AlNi (CsCl type): density controlled by strain along [111] under uniaxial stress

The question is which strain along [111] under uniaxial stress gives AlNi (CsCl type) a density of 6.03 g/cm³, allowing 0.01 g/cm³. It is settled by MEAM calculations in LAMMPS 22 Jul 2025. Of all possible settings, only -1.5, 0, +1.5 and +3 % are covered by calculations.

The first run, at 0 %, gives 5.97 g/cm³.

It is known that stretching a crystal usually lowers its density. With the current value too low, the next run uses -1.5 % and yields 6.03 g/cm³.

With that, the result lies within the tolerance, and the search stops after two runs.